This section searches 10 crystals that contain oxygen for a crystal with a mean nearest-neighbour distance of 2.0506 Å, to within 0.0100 Å. Each candidate in turn is calculated in UPET 0.3.1 with PET-OMat-S. For every candidate the mean atomic mass is known in advance. The values are given below.

```
candidate           mean atomic mass (u)
ZrGeO3 (Amm2)                      42.37
CdCo2SnO6 (R3)                     44.50
Ba2LaIrO6 (R-3)                    70.18
Ca3NbVO8 (Cm)                      30.16
HfTiO4 (Cmmm)                      48.39
Sc2SnPbO6 (P4/mmm)                 51.18
TiSiO4 (I-4m2)                     23.32
LaTiO3 (R-3)                       46.95
MnHgPb2O4 (P4/mmm)                 91.74
SrNiO2 (Cmcm)                      44.58
```

Earlier results for crystals that contain oxygen show that those with a higher mean atomic mass mostly have a larger mean nearest-neighbour distance. This trend guides the choice of candidates.

For ZrGeO3, the first candidate, the calculation gives 1.9595 Å. This is too low, so a crystal with a higher mean atomic mass comes next: Sc2SnPbO6, with 51.18 u. It gives 2.2013 Å. Fitting a straight line to the last two results gives about 45.69 u as the mean atomic mass for the target. With 44.58 u, SrNiO2 is the nearest candidate left, and it comes out at 2.0541 Å. With this result inside the tolerance, the search among the crystals stops here.